Which of 9 crystals of three elements reaches an effective electron mass of 0.456 mₑ, to within 0.020 mₑ? Candidates are calculated in turn with r2SCAN+rVV10 in VASP. All structures were first relaxed with PBE+D3(BJ) and then used for these calculations. Earlier calculations give the minimum direct gap of each candidate, listed in the table below.

| candidate | structure | minimum direct gap (eV) |
|---|---|---|
| AgSbO2 | P4mm | 1.3 |
| ZrSn4Se10 | P-3m1 | 1.0 |
| In6Se5S | Cm | 0.8 |
| MgSnO2 | P4mm | 2.3 |
| SiGe2P3 | Cm | 0.5 |
| ZrPtS4 | C2/m | 0.9 |
| ZnSiN2 | R3m | 1.1 |
| MoSeS | P6_3mc | 1.7 |
| Ga2TeSe | P-6m2 | 0.5 |

Among crystals of three elements, a larger minimum direct gap mostly goes with a larger effective electron mass, according to earlier results. The search uses this trend to pick the next candidate.

1. The first candidate is SiGe2P3, with an effective electron mass of 0.276 mₑ.
2. Since the result falls short of the target, the next choice is ZnSiN2, whose minimum direct gap of 1.1 eV is larger. It yields 0.244 mₑ.
3. Contrary to the rule of thumb, ZnSiN2 takes the value further from the target, which shows that the minimum direct gap alone does not decide it. The search goes on. A value that is too low calls for a larger minimum direct gap, so MoSeS, whose minimum direct gap is 1.7 eV, is calculated next, giving 0.532 mₑ.
4. A straight line through the last two results puts the target at a minimum direct gap of about 1.5 eV. Of the remaining candidates, AgSbO2 comes nearest with 1.3 eV and gives 0.451 mₑ.

This is the crystal sought, and the search ends.